This search goes through 12 crystals that contain nitrogen looking for a density of 6.44 g/cm³, within 0.40 g/cm³. We run SOGGA11 in VASP 6.6.1 on one candidate at a time. Each candidate's mean atomic mass is known in advance, and the list is below.

```
candidate        mean atomic mass (u)
HfN (rock salt)                 96.25
Ti3MoN4 (P-6m2)                 36.95
Ti2N (I4_1/amd)                 36.58
Lu2BiN (P4/nmm)                143.23
W3MoN4 (P-6m2)                  87.94
HfN (NiAs type)                 96.25
ScInN2 (P4/nmm)                 46.95
InAlN2 (P-4m2)                  42.45
ScAlN2 (P4/nmm)                 24.99
Ta3MoN4 (P-6m2)                 86.85
Mg3BN3 (P4/mmm)                 17.96
ScGaN2 (P4/nmm)                 35.67
```

We lean on earlier results for crystals that contain nitrogen, in which a higher mean atomic mass mostly goes together with a higher density. Starting with InAlN2, we get a density of 5.51 g/cm³. Since we fell short, the next candidate is ScInN2, whose mean atomic mass is higher at 46.95 u. It comes out at 6.43 g/cm³. This crystal meets the target of 6.44 g/cm³, which completes the search.